**Adjustment of strain along [001] under uniaxial stress to a target uniaxial stress in Si3SnO8 (Pmm2)**

This section determines, by calculation with PBE in the unnamed code, the strain along [001] under uniaxial stress that gives Si3SnO8 (Pmm2) a uniaxial stress of −4.31 GPa to within 0.90 GPa. At settings other than -2, -1, +1 and +2 %, no runs could be done.

At +2 %, the first calculation yields 8.74 GPa. The current result is too high, and more stretching needs more tensile stress. This fixes the side on which the next setting is chosen. At −1 % the calculation gives −4.86 GPa. With this value the tolerance is met, and the search is complete. Interpolating between the calculated points, exactly −4.31 GPa would be reached at about −0.88 %.